### Selecting among crystals that contain fluorine by density

The goal is a density of 3.52 g/cm³, within 0.10 g/cm³, and the candidates are 10 crystals that contain fluorine. Calculations with PBE+D3(BJ) in the unnamed code are done for one candidate at a time.

For each candidate, the mean atomic mass is already known and is given in the following table.

| candidate | structure | mean atomic mass (u) |
|---|---|---|
| TaInF5 | Immm | 55.8 |
| TiF4 | I4/mmm | 24.8 |
| TaGaF5 | Immm | 49.4 |
| K2AuF5 | Cmcm | 46.3 |
| Ta2NiP3F3 | Cm | 63.4 |
| AsP3H16F4 | Cm | 10.8 |
| BiAsF10 | P4/m | 39.5 |
| GaAuF4 | Cmmm | 57.1 |
| Au2IF | Amm2 | 135.0 |
| Li2AuF5 | Cmcm | 38.2 |

Since earlier results for crystals that contain fluorine mostly pair a higher mean atomic mass with a higher density, the mean atomic mass of each candidate serves as a guide to its density. Starting with AsP3H16F4, the calculated density is 0.77 g/cm³. This is too low, so the next candidate has a higher mean atomic mass: TaGaF5, whose mean atomic mass is 49.4 u. It gives 3.99 g/cm³. A straight line through the last two results puts the target at a mean atomic mass of about 43.8 u. Of the candidates left, K2AuF5 comes nearest, at 46.3 u, and it gives 3.37 g/cm³. Summary of the search: no match was found. The mean atomic mass of the wanted crystal is expected to lie between 46.3 u and 49.4 u, based on the values obtained so far and the selection rule. The untried candidates all fall outside this range. The closest computed value is 3.37 g/cm³, for K2AuF5.